We search 12 crystals that contain lead for an effective hole mass of 1.2 mₑ, within 0.1 mₑ, calculating one candidate at a time with r2SCAN in the unnamed code.

From earlier calculations, each candidate has the following band gap:

```
candidate            band gap (eV)
ZrTi2Pb3O9 (Cm)               2.48
NbAlPb2O6 (Amm2)              2.36
Pb8Te4SeS3 (I4/mmm)           0.31
CsRbPb2Br6 (Pmn2_1)           3.25
HgPbTe2 (R3m)                 0.57
SiPb6O8 (F-43m)               2.61
La2PbO4 (Cmcm)                3.17
PbTiO3 (P4mm)                 2.15
Cs3Sn2PbBr9 (P-3m1)           1.06
TiSnPb2O6 (P4mm)              2.74
SrSn2PbO6 (I-42m)             2.22
ZrTiPb2O6 (R3m)               3.00
```

Earlier results for crystals that contain lead show that those with a larger band gap mostly have a larger effective hole mass. We use this to guide the choice.

1. The first candidate is ZrTiPb2O6. It gives 0.7 mₑ.
2. Since the value lies below the target, we move to a larger band gap and take CsRbPb2Br6, at 3.25 eV. It yields 1.5 mₑ.
3. Joining the last two results with a straight line, we expect the target near a band gap of 3.16 eV. The nearest candidate left is La2PbO4, with 3.17 eV. It yields 1.1 mₑ.

That value matches the target, 1.2 mₑ, and the search ends after three runs.